Search over biaxial strain in the (0001) plane for a target minimum optical phonon frequency of Li2HCl (R-3m)

Using UPET with PET-OMat-S, we change the biaxial strain in the (0001) plane for Li2HCl (R-3m) until its minimum optical phonon frequency lies within 2.0 cm⁻¹ of 129.9 cm⁻¹. Runs can be done only at 0, +1, +2 and +3 %.

The run at 0 % comes first and returns 176.3 cm⁻¹. Since the first run, at an extreme setting, came out too high, the search can only move in one direction. +1 % is next and yields 161.6 cm⁻¹.

A straight line through the last two results points to roughly +3.2 %. We take +3 %, the nearest setting available, and get 130.1 cm⁻¹. That meets the target 129.9 cm⁻¹ within the tolerance. Search complete after three runs.